# On the share of Zr replaced by Ti required for a given mean nearest-neighbour distance of Zr (hcp)

At which share of Zr replaced by Ti does the mean nearest-neighbour distance of Zr (hcp) come to 2.8977 Å, within 0.0100 Å? Calculations with PBE, carried out in VASP 6.6.1, are used to answer this. Runs are possible at 0, 25, 50, 75 and 100 %, and at no intermediate or other setting.

Starting at 100 %, the calculation gives 2.8722 Å. The first run, at the extreme setting, gave a value that was too low, which leaves only one direction open. The run at 75 % comes next and yields 2.9301 Å. Neither 75 % nor 100 % gives a result within the tolerance, although the target of 2.8977 Å lies between them and they are neighbours among the available settings. The nearer one is 100 %, with 2.8722 Å. By linear interpolation, the target would be reached at about 89 %.